Sought: the share of F replaced by H at which CaF2 (fluorite) has a median optical transition energy of 15.967 eV, within 0.400 eV. Calculations with r2SCAN (shifted to the r2SCAN0 gap) in VASP. Calculations can be run at 0, 37.5, 50, 87.5 and 100 % and at no other settings.

Starting at 50 %, the result is 11.646 eV. The value is too low, and the direction is not yet known. A second run at 100 % gives 8.584 eV. Wrong way. Run at 37.5 % on the opposite side gives 13.084 eV. Right direction, not far enough. Next 0 %: 15.952 eV. The search is complete after four runs, as this result lies within tolerance.

Each run above, listed in sequence:

| share replaced (%) | median optical transition energy (eV) |
|---|---|
| 50 | 11.646 |
| 100 | 8.584 |
| 37.5 | 13.084 |
| 0 | 15.952 |